We search 9 crystals that contain antimony for a bulk modulus of 44.94 GPa, within 3.00 GPa, calculating one candidate at a time with PET-OMat-S in UPET.

Earlier calculations give the mean nearest-neighbour distance of each candidate:

```json
[
  {"candidate": "Ru4SbP", "structure": "P4mm", "mean nearest-neighbour distance (Å)": 2.378},
  {"candidate": "NbSbTe8", "structure": "P422", "mean nearest-neighbour distance (Å)": 2.941},
  {"candidate": "Al2In3Sb3P2", "structure": "Imm2", "mean nearest-neighbour distance (Å)": 2.633},
  {"candidate": "Li3Sb", "structure": "Fm-3m", "mean nearest-neighbour distance (Å)": 2.837},
  {"candidate": "Ba2TaSbO6", "structure": "P4/mmm", "mean nearest-neighbour distance (Å)": 2.250},
  {"candidate": "GaInSbP", "structure": "R3m", "mean nearest-neighbour distance (Å)": 2.558},
  {"candidate": "LaFe2SbO6", "structure": "R3", "mean nearest-neighbour distance (Å)": 2.060},
  {"candidate": "AlGa5Sb6", "structure": "Cm", "mean nearest-neighbour distance (Å)": 2.689},
  {"candidate": "GaInSbN", "structure": "Pmm2", "mean nearest-neighbour distance (Å)": 2.241}
]
```

For crystals that contain antimony, earlier results link a larger mean nearest-neighbour distance to a lower bulk modulus in most cases. We let this steer the search.

1. We start with GaInSbP, whose bulk modulus comes out at 50.15 GPa.
2. Since the value lies above the target, we move to a larger mean nearest-neighbour distance and take Al2In3Sb3P2, at 2.633 Å. It yields 49.09 GPa.
3. A straight line through the last two results puts the target at a mean nearest-neighbour distance of about 2.927 Å. Of the candidates left, NbSbTe8 comes nearest (2.941 Å), and it gives 18.29 GPa.
4. A linear estimate from the last two results points to a mean nearest-neighbour distance of about 2.675 Å. We take AlGa5Sb6, at 2.689 Å the closest remaining candidate, and obtain 44.16 GPa.

This crystal meets the requirement, and we end the search.